I looked for the pressure that gives H3C4N (P-1) a volume per atom of 8.84 Å³, allowing 0.04 Å³ either way. The calculations use r2SCAN+D3(BJ) in the unnamed plane-wave code. The available runs cover 0, 0.5, 1 and 1.5 GPa and nothing in between.

My first calculation is at 0 GPa. It gives 9.69 Å³.
At this point the value was too high, and it is known that pressure lowers the volume per atom. Following that, I tried 0.5 GPa, which gave 9.31 Å³.
A linear estimate gives about 1.12 GPa. The nearest available setting is 1 GPa, and there the value is 9.03 Å³.
Drawing a straight line through the last two results puts the target at about 1.34 GPa. At 1.5 GPa, the nearest setting I can use, the result is 8.82 Å³.
This lies close enough to the target of 8.84 Å³, and I stopped after four runs.